At what biaxial strain in the (001) plane does GaAgTe2 (I-42d) have a volume per atom of 30.84 Å³, within 0.01 Å³? r2SCAN runs in VASP are used to find out. Runs are possible only at 0, +0.5, +1 and +1.5 %.

A first calculation at 0 % returns 30.65 Å³. Because stretching a crystal usually gives it more volume, a value that is too low calls for a move toward +1 %. There the result is 30.84 Å³. Here the search ends, since the result is within the tolerance.